Matching a required minimum direct gap within a set of crystals of space group R-3m that contain phosphorus

Calculations with PBE in Quantum ESPRESSO 7.5 are used to find, among 9 crystals of space group R-3m that contain phosphorus, one whose minimum direct gap equals 2.6 eV within 0.2 eV. One candidate is calculated at a time.

For reference, the mean nearest-neighbour distances of the candidates, taken from earlier calculations, are as follows.

```
candidate  mean nearest-neighbour distance (Å)
NaLiP2F12                               1.7032
BaSr2P2O8                               1.8031
K4CdP2                                  2.9364
LiPO2                                   2.1306
BP                                      1.8688
Ca2PI                                   2.9939
Ca2PF                                   2.7828
B6P                                     1.7665
K4HgP2                                  2.9323
```

The choice of candidate is guided by earlier results for crystals of space group R-3m that contain phosphorus: where the mean nearest-neighbour distance is larger, the minimum direct gap is mostly smaller.

The first candidate is K4HgP2, with a minimum direct gap of 1.0 eV. This result is too low. A crystal with a smaller mean nearest-neighbour distance is therefore next. This is Ca2PF, with a mean nearest-neighbour distance of 2.7828 Å. It gives 1.2 eV. On a straight line through the last two points, the target corresponds to a mean nearest-neighbour distance of approximately 1.7363 Å. The nearest remaining crystal, B6P (1.7665 Å), gives 2.5 eV. With this result the target of 2.6 eV is met within the tolerance, and this crystal is therefore the answer.